The mean nearest-neighbour distance of TaNbP2 (Pc) as a function of biaxial strain in the (001) plane

The question here is which biaxial strain in the (001) plane gives TaNbP2 (Pc) a mean nearest-neighbour distance of 2.530 Å, within 0.001 Å, and we settled it with SevenNet-0 calculations in SevenNet 0.13.0. The available runs are restricted to -1.5, -0.75, 0, +0.75 and +1.5 %, and intermediate settings were not computed.

Starting at 0 %, we obtain 2.524 Å. It is known that stretching a crystal usually moves its atoms apart. As the value so far is too low, the search turned to +0.75 %, where the result was 2.527 Å. A linear estimate from the last two runs points to about +1.50 %. We used +1.5 %, as near to this as possible, and found 2.530 Å. This lies within the tolerance around the target of 2.530 Å, so the search ends after three runs.